Searching crystals with the Heusler structure that contain antimony for a wanted formation energy

Which of these 9 crystals with the Heusler structure that contain antimony has a formation energy of -0.1020 eV/atom, within 0.0200 eV/atom? We calculate the formation energy for one candidate at a time, using PET-OMat-S in UPET. Earlier calculations give us the mean nearest-neighbour distance of every candidate, listed here:

| candidate | mean nearest-neighbour distance (Å) |
|---|---|
| KLi2Sb | 3.1242 |
| FeNi2Sb | 2.5987 |
| MnCo2Sb | 2.6009 |
| Li2GaSb | 2.9263 |
| MnNi2Sb | 2.6203 |
| NaLi2Sb | 2.9591 |
| Ni2CuSb | 2.5894 |
| MnPt2Sb | 2.8173 |
| MnPd2Sb | 2.8003 |

Here is a helpful pattern from earlier results: among crystals with the Heusler structure that contain antimony, the formation energy mostly falls as the mean nearest-neighbour distance rises. So we let the mean nearest-neighbour distance guide our choice. First we calculate FeNi2Sb and get a formation energy of 0.0317 eV/atom. We are above the target, which points to a larger mean nearest-neighbour distance. The next candidate is MnPd2Sb, with a mean nearest-neighbour distance of 2.8003 Å, and it gives -0.3318 eV/atom. With a straight line through the last two results, the target should be at a mean nearest-neighbour distance of about 2.6729 Å. Nearest to that among the rest is MnNi2Sb, at 2.6203 Å, which gives -0.1283 eV/atom. If we draw a straight line through the last two results, the target falls at a mean nearest-neighbour distance of about 2.5970 Å. The closest remaining candidate is MnCo2Sb (2.6009 Å), which gives -0.0917 eV/atom. The result for MnCo2Sb is -0.0917 eV/atom, which meets the target. We can stop here, after four runs.